From 10 crystals that contain germanium, a crystal with an effective electron mass of 0.553 mₑ, within 0.010 mₑ, was sought. Each candidate was calculated individually with PBE in GPAW 26.7.0. All crystal structures had been relaxed with r2SCAN before these calculations. The band gap of each candidate, known from earlier calculations, is listed below.

```
candidate  structure  band gap (eV)
SiGeO4            P1          4.564
Hf2SiGeO8       Cmm2          2.856
SiGeO4           I-4          4.926
SiGeSnN4      P2_1/m          1.784
GeS2O6        P2_1/c          3.171
Si3Ge3N8          Cc          3.505
MgGeO2          R-3m          0.939
MgGeN2          R-3m          2.493
Ge2SnO6         C222          2.585
Si3Ge           P3m1          0.504
```

Earlier results for crystals that contain germanium showed that those with a larger band gap mostly had a larger effective electron mass. This guided the choice of candidates.

1. Starting with GeS2O6, we obtained 0.641 mₑ.
2. Since the value exceeded the target, the next candidate had a smaller band gap. This was MgGeN2 (2.493 eV), which gave 0.400 mₑ.
3. According to a linear estimate, the target corresponded to a band gap of about 2.923 eV. The next candidate was Hf2SiGeO8 (2.856 eV), which gave 0.661 mₑ.
4. From the last two results, a straight line indicated a band gap of about 2.706 eV. Of the crystals not yet calculated, Ge2SnO6 (2.585 eV) was closest and gave 0.548 mₑ.

This crystal was therefore the one sought, and the search ended.